### The pressure that gives Ni4SiGe3 (Pm) a chosen density

Here, PET-OMAD-S calculations in UPET 0.3.1 locate the pressure that gives Ni4SiGe3 (Pm) a density of 7.91 g/cm³ to within 0.02 g/cm³. Only the settings 0, 1.5, 3 and 6 GPa are available for this search.

A first run at 0 GPa returns 7.81 g/cm³. The current value is too low. It is known that pressure raises the density. This points the search to 1.5 GPa, and the run there gives 7.88 g/cm³. The value moved toward the target without reaching it. A run further on, at 3 GPa, gives 7.96 g/cm³. Between the neighbouring settings 1.5 GPa and 3 GPa the result passes 7.91 g/cm³, yet neither setting reaches the tolerance. The search reports 1.5 GPa as the closest, with 7.88 g/cm³, and estimates from a straight line that the target lies at about 2.1 GPa.